This report follows a search among 13 crystals that contain palladium. The target is a density of 9.4 g/cm³ within 0.2 g/cm³, and we calculate each candidate with PBEsol in VASP. Below, we list the mean atomic mass of each candidate, available before the search.

```
candidate    structure  mean atomic mass (u)
NiPd2Rh           Pmm2                 93.61
Be5Pd            F-43m                 25.25
CoPdSi2         Pmc2_1                 55.38
Pd3PtIr2Ge3         Pm                124.07
Fe2Pd             C2/c                 72.70
Cu4PdSn          F-43m                 79.89
CoPdPt2Si4          Pm                 83.48
NiPd2IrSi4          Pm                 72.01
Pd2Ge             Pnma                 95.16
PdIrSiGe        Pmn2_1                 99.84
Au5PdSn6         P-3m1                150.29
NiPd2PtGe2       P-4m2                101.98
Ni3Pd             Cmmm                 70.62
```

Earlier results for crystals that contain palladium show that those with a higher mean atomic mass mostly have a higher density, and this guides the choice. First we calculate CoPdPt2Si4 and obtain 10.0 g/cm³. Too high. We therefore turn to Fe2Pd, whose mean atomic mass is lower at 72.70 u, and obtain 9.5 g/cm³. This crystal is the one the search looks for, so it ends here.